It is to be determined at which biaxial strain in its plane the film height of LaBiS2O (single layer) is 11.25 Å, with a tolerance of 0.03 Å. PBE calculations in Quantum ESPRESSO 7.5 are used for this. Runs are possible at 0, +1, +2 and +3 % and at no other settings.

A first run was made at +1 %, giving 11.08 Å. A second run at +2 % was needed, because the value was too low and one run alone gives no direction. It yielded 10.90 Å. A linear estimate from the last two runs places the target near +0.1 %. The closest available setting is 0 %, where 11.25 Å was obtained. The target is met at 0 %, with 11.25 Å. In total, three runs were made.

The table below lists every run described above, in chronological order.

\begin{tabular}{lr}
\hline
strain (\%) & height (Å) \\
\hline
1 & 11.08 \\
2 & 10.90 \\
0 & 11.25 \\
\hline
\end{tabular}